**Determination of the strain along [001] under uniaxial stress yielding a specified volume per atom for BaSrZrTiO6 (Pmm2)**

A volume per atom of 13.12 Å³, within 0.01 Å³, was sought for BaSrZrTiO6 (Pmm2) by varying the strain along [001] under uniaxial stress. All runs were performed with PBEsol in GPAW 26.7.0. The settings available for the runs are limited to -2.4, -1.6, -0.8 and 0 %.

The first run, at 0 %, gave 13.26 Å³. Because stretching a crystal usually gives it more volume, a value that is too high indicates on which side the next setting should lie. Accordingly, -1.6 % was tried, with a result of 13.17 Å³.

A straight line through the last two runs reaches the target at about -2.49 %. The nearest available setting, -2.4 %, gave 13.12 Å³. At -2.4 %, the result of 13.12 Å³ satisfies the target of 13.12 Å³, so that three runs sufficed.

A complete list of the runs, arranged in order of execution, is given in the following table.

| strain (%) | volume per atom (Å³) |
|---|---|
| 0 | 13.26 |
| -1.6 | 13.17 |
| -2.4 | 13.12 |